To find out at which strain along [010] under uniaxial stress the volume per atom of Zn4TeSe2S (Cm) equals 24.406 Å³ within 0.030 Å³, a series of PET-OMat-S runs was made in UPET. We only have calculations at -2.4, -1.2, 0, +1.2 and +2.4 %, so those are the settings to choose from.

The first run, at +1.2 %, gives 24.281 Å³.

The value so far is too low. Since stretching a crystal usually gives it more volume, the next setting to try is +2.4 %, which gives 24.404 Å³.

That result is within the tolerance, which ends the search.